Picking one of the crystals of two elements by its density

Which of 12 crystals of two elements has a density of 2.90 g/cm³, give or take 0.40 g/cm³? To answer this, we calculate the density of one candidate after another, using r2SCAN in the unnamed code. The following table shows the known mean atomic mass of all candidates.

```
candidate,structure,mean atomic mass (u)
Si3N4,P31c,20.0
TiO2,anatase,26.6
MgC2,P4_2/mnm,16.1
SiO2,P6_322,20.0
SrO,P6_3/mmc,51.8
FeNi,P4/mmm,57.3
Os2C,P6/mmm,130.8
SbS4,I-42m,50.0
IrSe,rock salt,135.6
SbP2,P4/nmm,61.2
KBr,P6_3/mmc,59.5
SnSe2,P4_2/mnm,92.2
```

Among crystals of two elements, earlier results show that the density is mostly higher when the mean atomic mass is higher, which gives us a sensible order in which to test the candidates.

The first candidate is SrO, and the calculation gives 4.24 g/cm³.

The result lies above the target. Following the rule of thumb, we pick a crystal whose mean atomic mass is lower, namely SbS4 (50.0 u), and obtain 3.51 g/cm³.

Since we are above the target, the next candidate should have a lower mean atomic mass. We choose TiO2, whose mean atomic mass is 26.6 u, and get 3.88 g/cm³.

Against our expectation, the result for TiO2 moved away from the target, a reminder that the mean atomic mass is only a rough guide. The search continues. Because the value is above the target, we look for a lower mean atomic mass and take MgC2 (16.1 u). Its result is 2.10 g/cm³.

That falls short of the target, so we move to Si3N4, which has a higher mean atomic mass of 20.0 u. The calculation gives 3.18 g/cm³.

This is the crystal we wanted, found after five runs.